The question here is at which biaxial strain in the (0001) plane the volume per atom of GaAl3As4 (R3m) reaches 22.0 Å³, within 0.1 Å³. I answered it with GFN1-xTB calculations in tblite 0.8.0. The set of possible settings is -3, -2, -1 and 0 %, and no others can be run.

I started at 0 %. This gives 22.3 Å³. So far the result is too high. Since stretching a crystal usually gives it more volume, the next setting should be -1 %. The run with -1 % gives 22.0 Å³. The result matches 22.0 Å³ within the tolerance. So the search stops after two runs.